One at a time, 12 crystals that contain zinc are calculated with PET-MAD-S 1.6 in UPET 0.3.1 until one shows a mean nearest-neighbour distance of 1.9522 Å, within 0.0300 Å.

Each candidate's mean atomic mass is known beforehand and appears in the table below.

```
candidate   structure  mean atomic mass (u)
Zn2SnPCl3      P4/mmm                 55.26
Zn2CdTe2Se       P3m1                 96.22
Zn2BeS3          Imm2                 39.33
ZnSnSbAs          P-4                 95.19
Ta2Zn4O9        P-3c1                 51.16
ZnCd5Se6           R3                 91.77
MgZn5O6          P3m1                 37.27
MgZn7O8         Fm-3m                 38.12
ZnGeN2           R-3m                 41.51
ZnInNiBi         P3m1                111.97
MgZn2CdTe4       Pmm2                 97.23
ZnCd2Te3         P3m1                112.17
```

For crystals that contain zinc, earlier results indicate that the mean nearest-neighbour distance is mostly larger where the mean atomic mass is higher. The search uses this as a guide. To begin with, ZnSnSbAs is calculated and yields 2.5776 Å. With the result above the target, MgZn5O6 is chosen for its lower mean atomic mass of 37.27 u. It gives 1.9689 Å. The crystal thus meets the target within the tolerance, and the search ended.